Finding the biaxial strain in the (0001) plane that gives K2BrCl (R-3m) a set volume per atom

Goal: a volume per atom of 35.69 Å³ ± 0.06 Å³ for K2BrCl (R-3m), by varying the biaxial strain in the (0001) plane. Calculations: MACE-MPA-0, MACE. Only the settings -1.6, -0.8, 0, +0.8 and +1.6 % are available for runs.

A first run at 0 % yields 35.08 Å³.
Value too low. Since stretching a crystal usually gives it more volume, next: +1.6 %, giving 35.67 Å³.
The result is close enough to 35.69 Å³, so the search is complete after two runs.